I looked for a crystal among 14 crystals of space group P2/m with a maximum atomic spin moment of 1.064 μB, give or take 0.100 μB. Each candidate was calculated in turn with r2SCAN in VASP.

The table below gives the mean nearest-neighbour distance of each candidate, taken from earlier calculations.

| candidate | mean nearest-neighbour distance (Å) |
|---|---|
| TiNbV2O8 | 1.9352 |
| HfTi2VS8 | 2.4016 |
| MnGaS2I | 2.5050 |
| Al7Co5Pt2 | 2.4739 |
| TiAl8CoNi4 | 2.4338 |
| MnGaTe2I | 2.7903 |
| Co4NiCu2Pt | 2.4891 |
| VCuCl2F | 2.2510 |
| Li4CrFe3O8 | 2.0429 |
| CoCuPd2O4 | 1.9263 |
| FeNiPdPt | 2.6190 |
| CoNiPdPt | 2.6014 |
| VCuI2F | 2.4489 |
| MnNiPdPt | 2.6583 |

Among crystals of space group P2/m, a larger mean nearest-neighbour distance has mostly gone with a larger maximum atomic spin moment in earlier results, so I let that guide which candidate to try.

1. The search starts at CoNiPdPt, whose maximum atomic spin moment is 2.149 μB.
2. To bring the value down I chose TiAl8CoNi4, with a smaller mean nearest-neighbour distance (2.4338 Å). It gives 1.115 μB.

This crystal fits the target within the tolerance, and I stopped the search after two runs.